# Using biaxial strain in the (0001) plane to steer VC (WC type) toward a chosen density of states near the Fermi level

Target: a density of states near the Fermi level of 0.76 states/eV per atom for VC (WC type), with a tolerance of 0.01 states/eV per atom. The setting to vary is the biaxial strain in the (0001) plane, and the calculations use WC in SIESTA. The settings available for the runs are -2, -1, 0, +1 and +2 %, and no others.

At +1 %, the first result is 0.71 states/eV per atom. That is too low. One run does not show which way to go, so a second run follows at +2 %. It gives 0.70 states/eV per atom. The value moved away from the target, so we turn around and try 0 %. The result is 0.73 states/eV per atom. Following a straight line through the two latest results, the target should lie near -2.0 %. The run at -2 %, the nearest setting, gives 0.80 states/eV per atom. A linear estimate based on the last two runs gives -0.9 %. Next is -1 %, the closest available setting, with a result of 0.76 states/eV per atom. The result matches the target within the tolerance, so we stop here.